The aim is to find the share of Ga replaced by Al that brings the band gap of Ga6As3P2N (Cm) to 0.393 eV, within 0.010 eV. Each run is an r2SCAN calculation in the unnamed plane-wave code. For reference, the available settings are 0, 16.7, 66.7, 83.3 and 100 %, and no others.

Starting at 100 %, the calculation gives 0.741 eV. A value above the target at the outermost setting leaves settings on one side only. The next, 66.7 %, yields 0.357 eV. With the target bracketed by 66.7 % and 100 %, the next setting is 83.3 %. It yields 0.425 eV. Neither 66.7 % nor 83.3 % gives a result within the tolerance, although the target of 0.393 eV lies between them and they are neighbours. The closer of the two is 83.3 %, at 0.425 eV. Linear interpolation puts the target at about 75 %.